Search among crystals of four elements for a crystal with a set Young's modulus

The question addressed is which of 12 crystals of four elements has a Young's modulus of 99.6 GPa, within 7.0 GPa. The Young's modulus is calculated one candidate at a time with PBEsol in the unnamed plane-wave code. Below, the candidates are listed together with their volume per atom, known from earlier calculations.

<table>
<tr><th>candidate</th><th>structure</th><th>volume per atom (Å³)</th></tr>
<tr><td>Al3NiIrRu</td><td>P3m1</td><td>12.8</td></tr>
<tr><td>TiCrSiC3</td><td>P3m1</td><td>11.3</td></tr>
<tr><td>HfSi4GeN8</td><td>Pm</td><td>11.7</td></tr>
<tr><td>AlGaBSb3</td><td>Imm2</td><td>24.9</td></tr>
<tr><td>Zn5CdTe5Se</td><td>P3m1</td><td>27.9</td></tr>
<tr><td>MgPbSeS</td><td>P4/mmm</td><td>23.8</td></tr>
<tr><td>Zn6Te3Se2S</td><td>P31m</td><td>24.5</td></tr>
<tr><td>AlCuIrRu</td><td>P4mm</td><td>13.0</td></tr>
<tr><td>LuY2ScO6</td><td>Cm</td><td>13.9</td></tr>
<tr><td>K4IBr2Cl</td><td>I4/mmm</td><td>31.5</td></tr>
<tr><td>CoNi3Si3Ge</td><td>Pm</td><td>12.0</td></tr>
<tr><td>AlGa5SbAs5</td><td>P3m1</td><td>23.7</td></tr>
</table>

In choosing candidates, use is made of earlier results for crystals of four elements, in which a lower Young's modulus was mostly found where the volume per atom was larger.

A first calculation was made for Zn6Te3Se2S, giving 67.4 GPa. To bring the result up, a candidate with a smaller volume per atom is needed. The next calculation is for MgPbSeS, with a volume per atom of 23.8 Å³, and gives 87.1 GPa. The value is too low. The search moves to a smaller volume per atom. For AlGa5SbAs5, with 23.7 Å³, the result is 92.1 GPa. Since the result was too low, AlCuIrRu was chosen next for its smaller volume per atom of 13.0 Å³. A value of 263.4 GPa was obtained. That is too high, so the next candidate should have a larger volume per atom: LuY2ScO6, with a volume per atom of 13.9 Å³. It gives 95.5 GPa. The result matches the target, 99.6 GPa, and this crystal is accepted. The search is completed after five runs.